I want the thickness of a film with (110) faces at which CoPt (P4/mmm) has a net spin moment per atom of 1.168 μB, to within 0.005 μB. To find it, I run PBE calculations in VASP. I can only carry out calculations at 3.8, 5.7, 7.6 and 9.5 Å and at no other setting.

My first calculation is at 3.8 Å, and the result is 1.267 μB.

Starting from the extreme setting gave a value that is too high, so I move inward to 7.6 Å. The result is 1.190 μB.

The direction was right, the step too small, so I try 9.5 Å further on, which gives 1.171 μB.

The result lies within the tolerance, and I end the search.